Goal: a Fermi velocity of 3.048 ×10⁵ m/s for ZrWC2 (P-6m2), within 0.010 ×10⁵ m/s, set by biaxial strain in the (0001) plane. All runs are revPBE calculations in GPAW 26.7.0. The answer must come from runs at -2, -1, 0, +1 and +2 %, since these are the only settings that can be computed.

At +2 %, the result is 2.849 ×10⁵ m/s. The opening run at the end of the available range fell short of the target. With one side excluded, +1 % is tried next. It gives 2.903 ×10⁵ m/s. A straight line through the last two runs reaches the target near -1.7 %. The nearest available setting, -2 %, gives 3.143 ×10⁵ m/s. From a straight line through the last two points, the target lies near -0.8 %. At -1 %, the nearest setting, the result is 3.043 ×10⁵ m/s. The target is met within the tolerance, which ends the search.